**Finding a crystal with a wanted lattice parameter a among crystals with the wurtzite structure**

The aim is to find, among 13 crystals with the wurtzite structure, one with a lattice parameter a of 4.7058 Å (tolerance 0.0600 Å). Each candidate is calculated in turn with PET-OMat-S in UPET.

The known mean atomic mass of each candidate:

<table>
<tr><th>candidate</th><th>mean atomic mass (u)</th></tr>
<tr><td>GaSb</td><td>95.74</td></tr>
<tr><td>LiF</td><td>12.97</td></tr>
<tr><td>PtS</td><td>113.57</td></tr>
<tr><td>CuO</td><td>39.77</td></tr>
<tr><td>CdS</td><td>72.23</td></tr>
<tr><td>CuCl</td><td>49.50</td></tr>
<tr><td>BeSe</td><td>43.99</td></tr>
<tr><td>BSb</td><td>66.28</td></tr>
<tr><td>CdTe</td><td>120.00</td></tr>
<tr><td>InAs</td><td>94.87</td></tr>
<tr><td>GeSn</td><td>95.67</td></tr>
<tr><td>InBi</td><td>161.90</td></tr>
<tr><td>SiC</td><td>20.05</td></tr>
</table>

Following earlier results for crystals with the wurtzite structure, in which a higher mean atomic mass mostly came with a larger lattice parameter a, the choice is made accordingly.

1. For SiC, the first candidate, the result is 3.0927 Å.
2. Below the target, hence PtS next, whose mean atomic mass of 113.57 u is higher. Result: 3.5891 Å.
3. Since the value is too low, we pick InBi with its higher mean atomic mass (161.90 u) and obtain 4.8492 Å.
4. Since the value is too high, we pick CdTe with its lower mean atomic mass (120.00 u) and obtain 4.6810 Å.

This lies close enough to the target of 4.7058 Å, which makes this crystal the answer.